# Targeting a given minimum direct gap within crystals that contain gallium

The candidates are 13 crystals that contain gallium, and the target is a minimum direct gap of 1.0 eV, within 0.1 eV. Calculations with LDA (VWN) in FLEUR treat them one at a time. Geometries come from a separate, earlier relaxation with PBEsol.

The mean atomic mass of each candidate is already known and listed below.

```
candidate	mean atomic mass (u)
Al2GaSb3 (P3m1)	81
GaInN2 (P-4m2)	53
Al2GaAs3 (P3m1)	58
Al2GaP3 (P3m1)	36
Al2GaInN4 (P-42m)	37
AlGaCu2O4 (P-3m1)	36
Al2GaSb3 (Imm2)	81
GaP (wurtzite)	50
YAl2GaN4 (P-42m)	34
GaAlN2 (R-3m)	31
Ga2AsP (P3m1)	61
Al2GaN3 (P3m1)	28
Al2GaAsP2 (I-4m2)	43
```

The choice is guided by earlier results for crystals that contain gallium: in these, a higher mean atomic mass mostly comes with a smaller minimum direct gap. Al2GaSb3 (P3m1) comes first and gives 0.4 eV. The next candidate, Ga2AsP, has a lower mean atomic mass of 61 u, chosen because the last result was too low. Its result is 0.8 eV. Following a straight line through the two latest results, the target lies at a mean atomic mass near 51 u, so GaP (50 u), the nearest remaining candidate, is tried and gives 1.2 eV. A linear estimate from the last two results places the target near a mean atomic mass of 56 u. The closest remaining candidate is Al2GaAs3 (58 u), which yields 0.9 eV. With this result the crystal sought is found, and no further candidates are examined.